We seek the strain along [100] under uniaxial stress at which Ti2InAg (P4mm) has a volume per atom of 17.098 Å³, to within 0.007 Å³. The volume per atom is calculated with LDA using the unnamed plane-wave code. Consider only -1, 0, +1 and +2 %, since runs at any other setting are not possible here.

We begin at +1 % and obtain 16.971 Å³. This is too low. One run does not show which direction raises the value, so a second run is made at 0 %. It gives 17.035 Å³.

Drawing a straight line through the last two results puts the target near -1.0 %. The closest setting available is -1 %. It gives 17.100 Å³. This meets the target of 17.098 Å³ within the tolerance. The search ends after three runs.